Calculations with MACE-MPA-0 in MACE 0.3.16 are used to find the pressure at which GeFe2O4 (spinel) has a lattice parameter a of 8.58 Å. A deviation of up to 0.01 Å is accepted. Runs can only be done at 0, 3, 6 and 12 GPa.

The search starts at 6 GPa. The result is 8.48 Å. So far the result is too low. It is known that pressure usually shortens the lattice parameters. This points to 3 GPa as the next setting, which gives 8.52 Å. A linear estimate from the last two runs points to about -1.5 GPa. The closest setting on offer is 0 GPa. It gives 8.58 Å. This result is close enough to the target, so no further run is needed.